There are 12 crystals that contain platinum to choose from, and the aim is a net spin moment per atom of 1.61 μB, within 0.04 μB. Each candidate's net spin moment per atom is computed separately at the PBEsol+SOC level in VASP. The geometries used here are those obtained from an earlier relaxation with PBEsol.

The density of states near the Fermi level of every candidate is already known from previous calculations. The values are as follows.

| candidate | structure | DOS within 0.2 eV of the Fermi level (states/eV per atom) |
|---|---|---|
| Co2NiPt | P4/mmm | 1.054 |
| Ni3Pt | Cu3Au type | 1.672 |
| FeCo2Pt | P4/mmm | 1.051 |
| FeCoPdPt | Pmmm | 0.748 |
| Co7Pt | Fm-3m | 1.153 |
| Mn2PdPt | Pmmm | 0.486 |
| Co3Pt2 | P-3m1 | 0.968 |
| CoPt | P4/mmm | 1.157 |
| CoCuPdPt | Pmmm | 1.336 |
| CoPt3 | Cu3Au type | 1.383 |
| FeCoNiPt | Pmmm | 0.736 |
| FePt | P4/mmm | 0.678 |

In earlier results for crystals that contain platinum, the densities of states near the Fermi level and net spin moments per atom have mostly moved in opposite directions, a higher density of states near the Fermi level usually meaning a smaller net spin moment per atom. The selection follows this pattern. First in line is CoCuPdPt, with a calculated net spin moment per atom of 0.64 μB. This is too low, so a crystal with a lower density of states near the Fermi level is taken next: FePt, whose density of states near the Fermi level is 0.678 states/eV per atom. It gives 1.59 μB. The result agrees with the target of 1.61 μB to within the tolerance, so this crystal is the one required.